## Crystals that contain aluminium: locating a crystal by its minimum direct gap

Calculations with r2SCAN+D3(BJ) in GPAW, done one candidate at a time, were used to find which of 10 crystals that contain aluminium has a minimum direct gap of 0.795 eV, within 0.100 eV. Before these calculations, all crystal structures were relaxed with PBE. The mean atomic mass of each candidate is already known:

```
candidate    structure  mean atomic mass (u)
Al2Ga3As3P2       Imm2                  55.0
Al4GaInSb6        P3m1                  85.3
AlGa2As3          Imm2                  65.2
AlIn5N6           P3m1                  57.1
AlGaTlP3          Imm2                  65.7
AlGa2InO6           R3                  37.7
AlGa2As3        P6_3mc                  65.2
Al3AsP2         Pmn2_1                  36.3
AlInSbAs           R3m                  84.6
K4LiAlF8          C2/m                  24.4
```

In crystals that contain aluminium, the mean atomic mass and minimum direct gap have mostly moved in opposite directions in earlier results: a higher mean atomic mass, a smaller minimum direct gap. That is used to pick the next candidate. First candidate: AlGa2InO6, with a minimum direct gap of 3.108 eV. The result is too high. AlGa2As3 (Imm2), whose mean atomic mass is 65.2 u and so higher, gives 1.149 eV. A linear estimate through the last two runs gives about 70.2 u in mean atomic mass. The closest candidate not yet run is AlGaTlP3, at 65.7 u. It gives 1.085 eV. That is above target. Next is AlInSbAs, with a higher mean atomic mass of 84.6 u. Result: 0.283 eV. Result after four runs: no hit. Based on the values so far and the search rule, the crystal being sought should have a mean atomic mass between 65.7 u and 84.6 u, but none of the untried candidates falls in that range. Closest was AlGaTlP3 at 1.085 eV.